**How the biaxial strain in the (001) plane controls the volume per atom of TiC (rock salt)**

We seek the biaxial strain in the (001) plane at which TiC (rock salt) has a volume per atom of 10.151 Å³. A deviation of 0.020 Å³ is accepted. The volume per atom is calculated with PBEsol, using GPAW. Only the settings -0.75, 0, +0.75 and +1.5 % can be computed. Values between them are not available.

At -0.75 %, the starting point, the value is 9.810 Å³. The current value is too low. We recall that stretching a crystal usually gives it more volume. This points to 0 % as the next setting, and the calculation gives 9.924 Å³. A linear estimate from the last two results points to about +1.49 %. We take the closest setting, +1.5 %, and obtain 10.157 Å³. This lies within the tolerance of the target, so the search ends.